This page records a search for the biaxial strain in the (0001) plane that brings the volume per atom of Si7Ge3 (R3m) to 21.769 Å³ (tolerance 0.080 Å³), using PET-OMat-S in UPET 0.3.1. The only settings available for runs are -1.5, 0, +1.5 and +3 %.

I started at 0 %, which gives 21.285 Å³.
The result so far is too low. Since stretching a crystal usually gives it more volume, I moved to +1.5 %, which gives 21.821 Å³.
That is close enough to 21.769 Å³, so I ended the search here.